Using HSE06@PBE in GPAW, we determine the thickness of a film with (10-10) faces at which BP (wurtzite) attains an ionisation energy of 5.354 eV, to within 0.030 eV. The structures come from a prior relaxation with PBE. We compute this quantity only at 5.5, 8.3, 11.1 and 13.8 Å.

Starting at 11.1 Å, we obtain a value of 5.415 eV. A second run at 8.3 Å gives 5.554 eV. It is needed because the first value is too high and one run does not show which way to move.

We reverse direction and run at 13.8 Å, because the last step led away from the target, and obtain 5.339 eV. This result lies within the tolerance, and the search ends.